Our target is a density of 10.20 g/cm³ for CdAg2 (I4/mmm), with a tolerance of 0.01 g/cm³. The setting we vary is the biaxial strain in the (001) plane, and each run uses PBEsol in VASP 6.6.1. In this workflow the setting can take the values -1.5, -0.75, 0, +0.75 and +1.5 % and nothing in between.

The search begins with a run at 0 %, which gives 10.28 g/cm³. The current value is too high. Since stretching a crystal usually lowers its density, the next setting has to lie on the side that corrects this, which is +1.5 %. It gives 10.18 g/cm³. Since the results at 0 % and +1.5 % bracket the target, we try +0.75 %, which lies between them, and get 10.23 g/cm³. The workflow stops here and reports that no setting reaches the target. The target of 10.20 g/cm³ lies between the results of the adjacent settings +0.75 % and +1.5 %, and neither is within the tolerance. Of the two, +1.5 % is closer, giving 10.18 g/cm³. A linear estimate between them suggests about +1.20 %.

All runs described so far are summarized below, listed in the order they were performed.

| strain (%) | density (g/cm³) |
|---|---|
| 0 | 10.28 |
| 1.5 | 10.18 |
| 0.75 | 10.23 |